The aim of this search is to find the biaxial strain in the (11-20) plane at which the Debye temperature of ZnSiN2 (R-3m) reaches 789.94 K, within 7.00 K. Each run is a PBEsol calculation in Quantum ESPRESSO 7.5. No run can be made at settings other than -2, -1, 0, +1 and +2 %.

The starting point is 0 %, and the result there is 752.47 K.

The result lies below the target. With only one run, the direction is not yet known, so the next run is placed at -1 %. It gives 786.01 K.

The search is complete after two runs, because this value is within the tolerance.